**Value of share of Bi replaced by Sb giving a required lattice parameter b for CuBiS2 (Pnma)**

Sought: the share of Bi replaced by Sb at which CuBiS2 (Pnma) has a lattice parameter b of 3.8006 Å, within 0.0060 Å. Calculated with PET-OMAD-S in UPET 0.3.1. Calculations can be run at 0, 25, 50, 75 and 100 % only.

Starting at 0 % gives 3.8913 Å. The result of the first run, made at an end of the range, is too high. Only settings on one side are left, and 50 % comes next, giving 3.8296 Å. Taking the last two runs as a straight line, the target falls at about 74 %. The closest setting available, 75 %, yields 3.8023 Å. This is within the tolerance. The search is complete after three runs.